Finding the biaxial strain in the (0001) plane that gives ZnSnO3 (R32) a chosen volume per atom

We asked at which biaxial strain in the (0001) plane the volume per atom of ZnSnO3 (R32) reaches 11.008 Å³, to within 0.030 Å³, and answered this with rigid-ion Morse calculations in LAMMPS. Runs could be performed only at -2, -1, 0, +1 and +2 %.

We started at −2 %, which gives 10.853 Å³. Our value is too low. We know that stretching a crystal usually gives it more volume, so the next setting to try is −1 %, and it yields 10.998 Å³. This is within the tolerance, so the search is complete.